The minimum direct gap of AlGa2In3Se6 (single layer) was calculated with GPAW 26.7.0 at the GLLB-SC level for several values of the biaxial strain in its plane, until a value of 2.86 eV was reached within 0.04 eV. The atomic positions and cell parameters had been optimized with PBEsol before these calculations were performed. Runs can be performed only at the settings 0, +1.2, +2.4 and +4.8 %, and no intermediate values are accessible.

At 0 %, a value of 2.98 eV was obtained. The first run sat at the edge of the available settings and exceeded the target. The search therefore moved inward to +2.4 %, where the result was 2.59 eV. A linear estimate from the previous two runs suggests +0.7 %. Accordingly, +1.2 % was chosen as the nearest available setting, yielding 2.88 eV. The deviation from the target of 2.86 eV is smaller than the tolerance, and the search was stopped at this point.